Adjusting thickness of a film with (001) faces to bring ZnO (rock salt) to a target band gap

Aim of these runs: find the thickness of a film with (001) faces at which the band gap of ZnO (rock salt) comes to 0.89 eV within 0.01 eV. Method: PW91, program: GPAW 26.7.0. I did not relax the structures with the method used for these numbers. They were relaxed with PBEsol first. I can only run the calculations at 6.4, 10.7, 14.9 and 19.2 Å.

The first setting I try is 10.7 Å. Result: 0.85 eV. Too low, and the direction is unknown after one run. Second run at 14.9 Å: 0.87 eV. Right direction, too small a step. Next run at 19.2 Å: 0.89 eV. This is close enough to 0.89 eV, and the search ends.